## Adjustment of the mean nearest-neighbour distance of Ba2TiPbO6 (Amm2) by variation of the shear strain between [001] and [010]

It is to be determined at which shear strain between [001] and [010] a mean nearest-neighbour distance of 2.1504 Å ± 0.0005 Å is obtained for Ba2TiPbO6 (Amm2). MACE-MPA-0 calculations are run in MACE for this. The runs are restricted to 0, +2.25, +4.5 and +6.75 %.

First, +6.75 % is tried. This gives 2.1400 Å.

Too low a value was returned by the first run, made at an extreme setting. This left settings on a single side, of which +2.25 % was taken next. It gave 2.1474 Å.

The last two runs are joined by a straight line, which meets the target at about +0.4 %. The nearest setting, 0 %, gives 2.1503 Å.

This result is accepted, as it falls within the tolerance of the target. The search required three runs.